### Selecting from crystals that contain indium by formation energy

We look for a crystal among 15 crystals that contain indium with a formation energy of −1.751 eV/atom, to within 0.070 eV/atom. Each candidate is calculated separately, using vdW-DF-cx in SIESTA 5.4.2. The table below lists the mean nearest-neighbour distance of every candidate, as known from earlier calculations.

```
candidate        structure  mean nearest-neighbour distance (Å)
InAuSn2              P-3m1                                 2.90
In2TeSe               Fmmm                                 2.92
Ga3InTe2Se2           P3m1                                 2.59
Li2InAg              F-43m                                 2.84
ScInGe2Te5            P3m1                                 2.92
In2Ge         antifluorite                                 2.97
La2AlInO6              R-3                                 2.04
In2AsP                 R3m                                 2.60
Sc4AlInN6               Cm                                 2.19
Ga2In2SbAs3           P3m1                                 2.60
In5Sn                  R32                                 3.32
YIn3            Cu3Au type                                 3.24
GaInSb2               R-3m                                 2.93
AlGa2InSb3As            Cm                                 2.61
GaInS2               P-6m2                                 2.46
```

In earlier results for crystals that contain indium, the formation energy has mostly been higher where the mean nearest-neighbour distance is larger, so the mean nearest-neighbour distance serves as a guide for picking candidates.

1. The search begins with Ga2In2SbAs3, whose formation energy is −0.151 eV/atom.
2. That is too high, so the next candidate has a smaller mean nearest-neighbour distance: La2AlInO6, with 2.04 Å. It gives −3.186 eV/atom.
3. A straight line through the last two results puts the target at a mean nearest-neighbour distance of about 2.30 Å. Of the candidates left, Sc4AlInN6 comes nearest (2.19 Å), and it gives −1.799 eV/atom.

Its result is within the tolerance, so the search stops here with this crystal as the answer.